Calculations with LDA in CP2K determine which biaxial strain in the (100) plane brings the minimum direct gap of Mg3CdF8 (Cmmm) to 5.085 eV, within 0.010 eV. The settings at which a run can be performed are -1.5, 0, +1.5 and +3 %, and no intermediate values are available.

At +1.5 %, the first calculation yields 4.991 eV.

The value is too low. With a single run the direction is unknown, so a second run follows at -1.5 %, giving 5.109 eV.

With the target bracketed by -1.5 % and +1.5 %, the setting 0 % is tried next and gives 5.079 eV.

This meets the target of 5.085 eV within the tolerance, and the search is complete after three runs.

Interpolation between the runs places an exact value of 5.085 eV at about -0.30 %.

The following table records each run in the sequence in which it was performed.

```json
[
  {"strain (%)": 1.5, "minimum direct gap (eV)": 4.991},
  {"strain (%)": -1.5, "minimum direct gap (eV)": 5.109},
  {"strain (%)": 0, "minimum direct gap (eV)": 5.079}
]
```